The question addressed here is what thickness of a film with (11-20) faces gives Ga2SbAs (R3m) an ionisation energy of 5.012 eV, within 0.020 eV. It is answered by a sequence of PBE calculations in VASP 6.6.1. Calculations are available only at the following settings: 4.2, 6.4, 8.5 and 10.6 Å.

At 10.6 Å, the initial calculation yields 4.672 eV. At the extreme setting used first, the value was too low. This leaves only the settings on one side to be tried. The run at 6.4 Å gives 4.782 eV. Although the last step brought the value closer to the target, it was insufficient, and a run at 4.2 Å, further along, follows. It yields 5.025 eV. The deviation from the target is within the tolerance, and the search stops here.